Searching films with (100) faces for a wanted minimum direct gap

Which of these 11 films with (100) faces has a minimum direct gap of 0.536 eV, within 0.100 eV? The minimum direct gap is calculated with r2SCAN in the unnamed plane-wave code, one candidate at a time. Here is the mean nearest-neighbour distance for each candidate, taken from earlier calculations.

| candidate | crystal structure | film | mean nearest-neighbour distance (Å) |
|---|---|---|---|
| MgZn2Hg2Te5(100) | I-4m2 | 6.7 Å | 2.69 |
| Ag2HgGeSe4(100) | I-42m | 8.8 Å | 2.45 |
| Ba2MgAs2(100) | Cmc2_1 | 6.8 Å | 2.85 |
| NbAlO4(100) | P2_1 | 14.6 Å | 1.87 |
| Ga2O3(100) | Pbcn | 11.0 Å | 1.91 |
| KAlClF3(100) | – | 7 Å, Cl at the surface | 1.94 |
| BaSrCa2Sb2O(100) | I4mm | 9.6 Å | 2.74 |
| SnO2(100) | rutile | 7.2 Å | 2.02 |
| Sn2Te5(100) | C2/m | 17.5 Å | 2.87 |
| Sr2Ca2BiSbO(100) | I4mm | 4.8 Å | 2.70 |
| CeCo2Si2(100) | I4/mmm | 3.9 Å | 2.18 |

The choice is guided by earlier results for films with (100) faces, where the minimum direct gap is mostly smaller when the mean nearest-neighbour distance is larger. A first calculation for NbAlO4(100) gives a minimum direct gap of 3.049 eV. Since that is too high, we pick Ag2HgGeSe4(100), whose mean nearest-neighbour distance is larger at 2.45 Å. Its result is 0.709 eV. That is too high, so next comes a crystal with a larger mean nearest-neighbour distance: Sr2Ca2BiSbO(100), at 2.70 Å. It gives 0.762 eV. That went the wrong way: Sr2Ca2BiSbO(100) is further from the target, which shows that the mean nearest-neighbour distance doesn't decide everything. We carry on. Since that is too high, we pick BaSrCa2Sb2O(100), whose mean nearest-neighbour distance is larger at 2.74 Å. Its result is 0.520 eV. This is the crystal the search was after, found after four runs.